Search for a target bulk modulus among crystals of space group R3

I look among 11 crystals of space group R3 for one with a bulk modulus of 138 GPa, to within 2 GPa. Each candidate is calculated in turn with CHGNet 0.3.0 in the chgnet package.

Earlier calculations give the following volume per atom for the candidates:

```
candidate  volume per atom (Å³)
Cr3NiO6                   10.10
NaTiAgWO6                 11.90
TiRu2PbO6                 12.09
La2TiBiO6                 15.97
HfTiNi2O6                 10.94
Mn2InBiO6                 12.60
VIr3O6                    10.93
AlFe2BiO6                 11.45
InFe2BiO6                 12.30
Ti2CoNiO6                 10.46
Hf2AgSbO6                 15.24
```

My choice follows earlier results for crystals of space group R3, in which a larger volume per atom mostly came with a lower bulk modulus.

First candidate: VIr3O6. Its bulk modulus comes out as 183 GPa. Since the value is too high, I pick Mn2InBiO6, whose volume per atom is larger at 12.60 Å³. Result: 96 GPa. Taking the last two results as a straight line, the target lies at a volume per atom near 11.79 Å³, so I calculate NaTiAgWO6 (11.90 Å³) next: 100 GPa. Too low. I switch to a smaller volume per atom, choosing HfTiNi2O6 at 10.94 Å³: 138 GPa. This is the crystal sought. Search finished after four runs.